The question is at which biaxial strain in the (001) plane the volume per atom of TaNbRu2 (P4/mmm) reaches 15.65 Å³, within 0.03 Å³. Calculations with PET-OMat-S in UPET 0.3.1 answer it. The available settings are limited to -3.6, -2.4, -1.2 and 0 %.

The first run is at −2.4 %. It gives 15.83 Å³. The last value was too high. It is known that stretching a crystal usually gives it more volume. We therefore try −3.6 %. With this setting the result is 15.65 Å³. That meets the target of 15.65 Å³. No further runs are needed.